This search examines 12 crystals that contain hafnium for a formation energy of −2.49 eV/atom, with a tolerance of 0.10 eV/atom. Each candidate is calculated individually with PBE, using VASP. The mean nearest-neighbour distance of each candidate is known from earlier calculations and is listed below.

```
candidate	mean nearest-neighbour distance (Å)
HfTa6SiC4 (P-6m2)	2.320
HfSi4Ge5 (I-4m2)	2.448
Ba3HfPb2O9 (P4/mmm)	2.308
HfZn2 (cubic Laves)	2.747
HfTiCrN3 (P3m1)	2.135
HfSiSnO6 (P222_1)	1.769
Hf3SnO8 (Amm2)	2.049
Sr2HfMnO6 (P4/mmm)	2.113
Hf2SiGeO8 (C2/m)	1.889
LiHf2BiO6 (P4/mmm)	2.204
HfTiS4 (Cmmm)	2.446
ZrHfSiGeO8 (I-4)	1.799
```

Since earlier results for crystals that contain hafnium show a higher formation energy mostly where the mean nearest-neighbour distance is larger, the candidates are chosen with this in view.

The search begins with HfZn2, which gives −0.20 eV/atom.

The value is above the target. A smaller mean nearest-neighbour distance is therefore sought, and HfTiCrN3 (2.135 Å) is calculated next, giving −1.29 eV/atom.

As the result exceeds the target, the next candidate should have a smaller mean nearest-neighbour distance. HfSiSnO6, at 1.769 Å, is chosen and yields −2.46 eV/atom.

This result matches the target within the tolerance, so the crystal is the one being looked for. The search required three runs.